Here we search for the volume per atom that brings the pressure of Rb (diamond) to 1.0 GPa within 0.3 GPa, using PBEsol in the unnamed plane-wave code. Our choice is restricted to 65.063, 104.102, 114.951 and 120.173 Å³, because these are the only settings at which a run can be done.

Our first calculation is at 65.063 Å³. It gives 2.1 GPa. So far the result is too high. We know that a smaller volume means a higher pressure, and this tells us which side to move to. The next setting is 114.951 Å³, and it gives 0.2 GPa. A linear estimate from the last two runs puts the target near 93.9 Å³. We run at 104.102 Å³, the closest available setting, and get 0.4 GPa. Neither 65.063 Å³ nor 104.102 Å³ comes within the tolerance, although the target of 1.0 GPa lies between their results. The closest is 104.102 Å³, with 0.4 GPa. A straight line between the two results reaches 1.0 GPa at about 90.3 Å³.

The following table summarises the runs discussed so far, from first to last.

```
volume per atom (Å³),pressure (GPa)
65.063,2.1
114.951,0.2
104.102,0.4
```